## Finding the biaxial strain in the (110) plane that gives TiCu (P4/nmm) a target Fermi velocity

Runs with PBEsol in the unnamed code are used to find the biaxial strain in the (110) plane at which the Fermi velocity of TiCu (P4/nmm) equals 3.923 ×10⁵ m/s within 0.005 ×10⁵ m/s. Calculations are available only at the following settings: -3.6, -2.4, -1.2 and 0 %.

Starting at -2.4 %, the run gives 3.993 ×10⁵ m/s.
The value is above the target, but the direction is not yet known, so we try -3.6 %. This gives 4.055 ×10⁵ m/s.
The linear estimate from the last two runs is about -1.0 %. We take -1.2 %, the nearest setting available, and obtain 3.925 ×10⁵ m/s.
The result is close enough to the target of 3.923 ×10⁵ m/s, and the search stops here.

The table below lists every run described above, in the order in which it was made.

| strain (%) | mean Fermi velocity (×10⁵ m/s) |
|---|---|
| -2.4 | 3.993 |
| -3.6 | 4.055 |
| -1.2 | 3.925 |